Target strain normal to the plane for Co10NiCu (P3m1): search over biaxial strain in the (0001) plane

The question for Co10NiCu (P3m1) is which biaxial strain in the (0001) plane gives a strain normal to the plane of 1.024 % within 0.100 %. Runs with EAM in LAMMPS 22 Jul 2025 settle it. The setting can take the values -1.6, -0.8, +0.8 and +1.6 %, and runs at intermediate settings are not possible.

We start at +0.8 % and obtain −0.525 %. So far the result is too low. It is known that a crystal that is stretched in a plane usually gets thinner across it. This points to −0.8 % as the next setting, which yields 0.529 %. The straight line through the last two results meets the target at roughly −1.55 %. Running at the nearest setting, −1.6 %, gives 1.048 %. The result is close enough to 1.024 %, and no further runs are needed.